## Finding the share of Ga replaced by Al that gives GaAs (zinc blende) a chosen density

In this part I wanted to find out at which share of Ga replaced by Al the density of GaAs (zinc blende) reaches 4.25 g/cm³, within 0.07 g/cm³. To answer this I ran calculations with PBE in SIESTA. Only 0, 25, 50, 75 and 100 % could be used as settings in my runs.

At 100 %, where I began, the value came out as 3.56 g/cm³.
Since I had started at one end of the range and the result was too low, I could only move in one direction. I chose 75 % next, and it gave 3.92 g/cm³.
Using the last two runs for a linear estimate, I expected the target at roughly 52 %. At 50 %, the closest setting I had, the result was 4.27 g/cm³.
Since this lies within the tolerance, I took it as the final result and stopped.